At which strain along [001] under uniaxial stress the transverse strain of Ge3SnTe4 (C2/m) comes to -0.34 %, within 0.04 %, is settled here by calculations with PET-MAD-S 1.6 in UPET. Within this work, runs are possible at -1.6, -0.8, +0.8 and +1.6 % and at no other settings.

At +0.8 %, the first run yields -0.23 %.

It is known that a crystal that is stretched in one direction usually shrinks across it. With the present value too high, the next run therefore uses +1.6 %, which yields -0.43 %.

Between the neighbouring settings +0.8 % and +1.6 %, the results bracket the target of -0.34 % without either falling inside the tolerance. The search therefore finds no suitable setting. Closest is +1.6 %, which gives -0.43 %, and a straight line between the two results meets the target at about +1.24 %.